Finding the pressure that gives MgSn3O4 (P4mm) a target lattice parameter c

At which pressure does the lattice parameter c of MgSn3O4 (P4mm) come to 9.55 Å, within 0.07 Å? Calculations with MACE-MPA-0+D3(BJ) in MACE answer this. Results are available for 0, 2, 4, 6 and 8 GPa, and nowhere in between.

Starting at 6 GPa gives a value of 8.33 Å. It is known that pressure usually shortens the lattice parameters. With the current value too low, the next setting is 2 GPa, and it gives 8.80 Å. Since the direction was right but the step too small, 0 GPa comes next, with 9.56 Å. This is within the tolerance, so the search ends here.